Selection of a crystal with a target elastic constant C44 from crystals that contain yttrium

Calculations with PET-OMAD-S in UPET 0.3.1 are used to identify which of 12 crystals that contain yttrium has an elastic constant C44 of 112 GPa, within 5 GPa. The candidates are treated one at a time.

Values of the mean nearest-neighbour distance, known from earlier calculations, are tabulated below for all candidates.

```
candidate  structure  mean nearest-neighbour distance (Å)
YAl2GaN4       P-42m                               1.9712
YAlIn2N4      I4/mmm                               2.1439
YSb        rock salt                               3.0574
YRu3B2        P6/mmm                               2.3088
NaYSe2          R-3m                               2.8855
Y2Sc2AlN5        R3m                               2.2504
Y3ZrB8        P6/mmm                               2.1126
Y5AuTe4         I4/m                               2.9345
YRh        CsCl type                               2.9270
LiYSe2          R-3m                               2.8023
YSc3Al3N7        R3m                               2.1565
Y3GaN4         P-4m2                               2.1602
```

Earlier results for crystals that contain yttrium show that those with a larger mean nearest-neighbour distance mostly have a lower elastic constant C44. This guides the choice of candidates.

Starting with YSc3Al3N7, the calculation gives an elastic constant C44 of 134 GPa.

The result lies above the target. Moving to a larger mean nearest-neighbour distance, the next candidate is YRu3B2, at 2.3088 Å, and it gives 111 GPa.

The result matches the target of 112 GPa, so this is the crystal that was looked for.